Among 10 crystals of space group P422, one is sought whose formation energy equals -0.6796 eV/atom within 0.1000 eV/atom. Each candidate is calculated in turn with PBEsol in VASP. From earlier calculations, the mean nearest-neighbour distance is known for every candidate. The values are shown below.

| candidate | mean nearest-neighbour distance (Å) |
|---|---|
| Al8CoCu2Rh | 2.471 |
| HfTi2GeO8 | 1.918 |
| ZrHfV2O8 | 1.883 |
| ZrVS8 | 2.211 |
| ZrWTe8 | 2.840 |
| Hf8AlGe3 | 2.743 |
| ZrHfSi2S8 | 2.253 |
| ZrHfTi2Se8 | 2.514 |
| HfWTe8 | 2.836 |
| TiWTe8 | 2.816 |

The choice is guided by earlier results for crystals of space group P422, in which a larger mean nearest-neighbour distance was mostly accompanied by a higher formation energy.

Starting with HfWTe8, the search obtains a formation energy of -0.2588 eV/atom. Because the last result is too high, the search moves to a crystal with a smaller mean nearest-neighbour distance, namely Hf8AlGe3 (2.743 Å). The result is -0.6178 eV/atom. This is close enough to the target of -0.6796 eV/atom, and the search among the crystals ends here.